## Selecting from crystals of space group I-4m2 by effective hole mass

Using SIESTA 5.4.2 with optB88-vdW, we calculate the effective hole mass of one candidate at a time until one of the 11 crystals of space group I-4m2 comes within 0.02 mₑ of 0.96 mₑ. Before starting, it helps to look at what is already known. The minimum direct gap of each candidate has been calculated before and is given below.

| candidate | minimum direct gap (eV) |
|---|---|
| Zn2HgSe2S | 0.461 |
| AlGa2N3 | 2.320 |
| Al3BiSb2 | 0.624 |
| Ga2InN3 | 0.536 |
| Zn5SeS4 | 1.811 |
| Al3Sb2As | 0.965 |
| ScGa2N3 | 2.267 |
| Mg5TeSe2S2 | 2.185 |
| Cd3Se2S | 0.643 |
| Zn2CdSe2S | 1.092 |
| MgZn2Se2S | 1.970 |

We can use what is known about crystals of space group I-4m2. In earlier results, those with a larger minimum direct gap mostly had a larger effective hole mass, and we choose the next candidate accordingly.

The search starts at Cd3Se2S, and the effective hole mass we obtain is 0.19 mₑ. That is too low, so we turn to a crystal with a larger minimum direct gap: ScGa2N3, with 2.267 eV. It gives 0.96 mₑ. So this crystal fits the target within the tolerance, and we stop here.